Search of crystals that contain indium for a crystal of given Debye temperature

This brief looks among 12 crystals that contain indium for one with a Debye temperature of 250 K, with a tolerance of 6 K. Runs use PET-OMAD-S in UPET 0.3.1, one candidate at a time.

Below, I list the known mean atomic mass of every candidate.

| candidate | structure | mean atomic mass (u) |
|---|---|---|
| Y3Sc2InAs6 | P3m1 | 76.75 |
| In2Pt8P | P4/mmm | 165.57 |
| AlIn2Sb3 | P3m1 | 103.65 |
| In2SbAs | P-4m2 | 106.58 |
| AlGaIn3N5 | Cm | 51.12 |
| AlGaIn4As6 | Cm | 83.79 |
| In7Sb4As3 | Cm | 108.25 |
| InSe | Pnnm | 96.90 |
| In7Au4Sn | P-43m | 142.53 |
| Ga2In2SbP3 | Amm2 | 72.97 |
| Ga3In3As2N4 | P3m1 | 63.29 |
| In2AsP | R3m | 83.88 |

For crystals that contain indium, earlier results show mean atomic mass and Debye temperature mostly moving in opposite directions: a higher mean atomic mass usually means a lower Debye temperature. I pick candidates accordingly. I start with Y3Sc2InAs6, which gives 315 K. That is too high, so I turn to a crystal with a higher mean atomic mass: AlIn2Sb3, at 103.65 u. It gives 220 K. A linear estimate places the target at about 95.16 u in mean atomic mass. Among the remaining crystals, InSe (96.90 u) is nearest. Its result is 187 K. Against the rule of thumb, InSe moved the value away from the target. The mean atomic mass does not decide everything. Since the value falls short, I move to a lower mean atomic mass and choose AlGaIn4As6 (83.79 u). The result is 256 K. This is the crystal I was looking for, so the search ends here.